**Share of Cl replaced by F as a means of fixing the lattice parameter a of LiCl (rock salt)**

The question is at which share of Cl replaced by F the lattice parameter a of LiCl (rock salt) comes to 5.1097 Å to within 0.0600 Å. It is answered by calculations with LAK in VASP 6.6.1. The protocol allows calculations at 0, 25, 75 and 100 % and at no intermediate or further settings.

Run 1, at 25 %, gives 4.9122 Å. Too low. To learn which direction raises it, the next run is at 0 %, which gives 5.1035 Å. That lies within the tolerance, and no further runs are needed.